# Screening crystals that contain magnesium for a set band gap

Here we ask which of 13 crystals that contain magnesium comes within 0.20 eV of a band gap of 4.39 eV. Calculations with WC in FLEUR MaX-R8.1 are run for one candidate after another. The atomic positions and cell shapes were relaxed in advance, using PBEsol. The mean atomic mass of the candidates is already available and is listed here.

| candidate | mean atomic mass (u) |
|---|---|
| MgScSe2I (I-4m2) | 71 |
| MgZnO2 (Pmmn) | 30 |
| Sr2MgZnF8 (P4/mmm) | 35 |
| La2Mg5Cd3 (C222) | 74 |
| K2MgZnF6 (Fm-3m) | 28 |
| MgTe (wurtzite) | 76 |
| Mg2GeO4 (spinel) | 26 |
| MgInAg2 (Heusler) | 89 |
| Li2MgTl (Heusler) | 61 |
| MgHfZnSnO6 (R3) | 48 |
| MgPb2SeS2 (P3m1) | 97 |
| SrMg2As2 (P-3m1) | 57 |
| MgZnCd2Te4 (P-4m2) | 103 |

Earlier results for crystals that contain magnesium show that those with a higher mean atomic mass mostly have a smaller band gap. We use this to guide the choice among the candidates.

First up is MgZnCd2Te4. Its band gap is 1.08 eV.

The result is below the target. We therefore move to a lower mean atomic mass and try MgHfZnSnO6 (48 u), which gives 3.09 eV.

That is too low, so next we take a crystal with a lower mean atomic mass: K2MgZnF6, whose mean atomic mass is 28 u. It gives 5.64 eV.

Drawing a straight line through the last two results, we expect the target near a mean atomic mass of 38 u. The closest remaining candidate is Sr2MgZnF8, at 35 u, which gives 4.40 eV.

This is the crystal that meets the target, found after four runs.